The Young's modulus across crystals that contain carbon: finding a match to a target

Here the search runs over 12 crystals that contain carbon, seeking a Young's modulus of 54.21 GPa within 10.00 GPa. We compute one candidate at a time, with PET-OMat-S in UPET 0.3.1.

We already have the formation energy for each candidate from previous calculations:

| candidate | structure | formation energy (eV/atom) |
|---|---|---|
| TaC | P6_3/mmc | -0.462 |
| Si8SnC3 | Cm | 0.217 |
| Si10GeSnC8 | P1 | 0.217 |
| Si7GeSn2C2 | Cm | 0.328 |
| Ge3C | Cm | 0.449 |
| Si2GeC | I2_12_12_1 | 0.228 |
| Ti5CN4 | Immm | -1.617 |
| TaVCN | P4/mmm | -0.783 |
| Si4GeSnC4 | P3m1 | 0.277 |
| MgSb2C2 | P-3m1 | 0.617 |
| HfVWC3 | P3m1 | -0.436 |
| VInGeC | R3m | 0.677 |

Earlier results for crystals that contain carbon show that those with a higher formation energy mostly have a lower Young's modulus. This guides the choice of the next candidate. The search begins with Ti5CN4, which gives 418.70 GPa. Too high. The next candidate, Si10GeSnC8, has a higher formation energy (0.217 eV/atom) and gives 263.38 GPa. That is too high, so next we take a crystal with a higher formation energy: MgSb2C2, whose formation energy is 0.617 eV/atom. It gives 49.89 GPa. This result is within the tolerance of the target value, so the search stops, having needed three runs.